We searched 12 crystals that contain boron for one with a formation energy of −0.59 eV/atom, within 0.06 eV/atom, computing the formation energy of each candidate in turn with PET-MAD-S 1.6+D3(BJ) in UPET 0.3.1. The mean nearest-neighbour distance of every candidate is available from earlier calculations and is collected here.

```
candidate         mean nearest-neighbour distance (Å)
AlB7As8 (Imm2)                                  1.967
AlGa2BP4 (Cm)                                   2.163
B4Sb3N (Pmm2)                                   1.920
RbAgB2F8 (Amm2)                                 1.606
AlB7N8 (Imm2)                                   1.474
Al2GaBN4 (I-42m)                                1.718
AlBN2 (P-6m2)                                   1.652
B6As (R-3m)                                     1.776
AlIn2BP4 (Cm)                                   2.217
GaBPN (P3m1)                                    1.775
B4AsN3 (P-6m2)                                  1.614
Al2GaBN4 (Cm)                                   1.741
```

Among crystals that contain boron, a larger mean nearest-neighbour distance has mostly gone with a higher formation energy in earlier results, and this guides which candidate to try.

We started with AlGa2BP4, which gives −0.42 eV/atom. Since the result is too high, we chose AlB7As8, whose mean nearest-neighbour distance is smaller at 1.967 Å, and obtained 0.37 eV/atom. The result for AlB7As8 moved away from the target, against the rule of thumb, so the mean nearest-neighbour distance is clearly not all that counts. We continued the search nonetheless. Since the result is too high, we chose Al2GaBN4 (Cm), whose mean nearest-neighbour distance is smaller at 1.741 Å, and obtained −0.93 eV/atom. A straight line through the last two results puts the target at a mean nearest-neighbour distance of about 1.800 Å. Of the remaining candidates, B6As (1.776 Å) comes nearest, and it gives −0.21 eV/atom. Too high, so a smaller mean nearest-neighbour distance was needed next. GaBPN, with a mean nearest-neighbour distance of 1.775 Å, yields −0.55 eV/atom. This is within the tolerance, so the crystal sought has been found after five runs.